Calculations with rSCAN in GPAW are used to find which of 11 single layers has an electron affinity of 2.63 eV to within 0.10 eV, treating one candidate at a time. The underlying structures are those obtained from an earlier relaxation with PBE+D3(BJ). Values of the band gap from earlier calculations are available for all candidates and are collected below.

```
candidate   band gap (eV)
PtSnSe4              1.01
HfSnS4               0.64
MoS2                 1.86
LiCuBr2              2.84
MgI2                 4.23
YIO                  3.94
ZrHf3Se4S4           0.91
PtS2                 2.01
NiBr2                1.77
CdCl2                4.56
VS2                  0.46
```

Earlier results show a trend for single layers: those with a larger band gap mostly have a smaller electron affinity. Candidates are chosen with this in mind.

The search starts with MgI2, for which the calculation gives 2.48 eV. This is below the target, so a crystal with a smaller band gap is taken next. The choice is LiCuBr2, whose band gap is 2.84 eV, and it gives 2.87 eV. Joining the last two results by a straight line places the target near a band gap of 3.70 eV. Among the candidates left, YIO (3.94 eV) is the closest, and its calculation yields 2.66 eV. This crystal is therefore the one sought, and the search ends here.